The aim is to identify, among 8 crystals that contain phosphorus, a crystal whose band gap is 5.6 eV to within 0.2 eV. Candidates are calculated one after another with LDA using ABINIT. Structural relaxation was carried out separately, with PBEsol, before the properties were computed. For every candidate, the mean atomic mass is available in advance, as shown here.

| candidate | structure | mean atomic mass (u) |
|---|---|---|
| Ta2W3MoB2P2 | Pm | 109.29 |
| BPO4 | P3_121 | 17.63 |
| MgSiP2 | I-42d | 28.58 |
| Ca2PCl | P3m1 | 36.65 |
| AlGaSbP | Pmm2 | 62.36 |
| AlPO4 | P3_121 | 20.33 |
| GaPO4 | P3_121 | 27.45 |
| InPO4 | P3_121 | 34.96 |

The choice of candidate is guided by earlier results for crystals that contain phosphorus: where the mean atomic mass is higher, the band gap is mostly smaller.

AlGaSbP is taken first. Its band gap comes out as 0.2 eV. Since the result is below target, BPO4 is chosen for its lower mean atomic mass of 17.63 u. It gives 7.1 eV. A straight line through the last two results puts the target at a mean atomic mass of about 27.35 u. Of the remaining candidates, GaPO4 comes nearest (27.45 u) and gives 4.5 eV. The straight line through the two most recent results reaches the target at a mean atomic mass of about 23.30 u. AlPO4, whose mean atomic mass of 20.33 u is nearest, yields 5.6 eV. This crystal is the one that was sought, and the search ends here.